## CoCu2Pt2 (R3m): solving for the strain along [11-20] under uniaxial stress that yields a given uniaxial stress

This search looks for the strain along [11-20] under uniaxial stress that brings the uniaxial stress of CoCu2Pt2 (R3m) to -9.88 GPa within 0.90 GPa, using the unnamed plane-wave code with PBEsol. Only the following settings are available for runs: -3, -1.5, +1.5 and +3 %.

Running at -1.5 % first, we obtain -4.71 GPa. We know that more stretching needs more tensile stress. With the current value too high, the workflow steps to -3 % and obtains -10.46 GPa.

Since the value is within the tolerance, the workflow stops at this point. An interpolation between the calculated points puts exactly -9.88 GPa at around -2.85 %.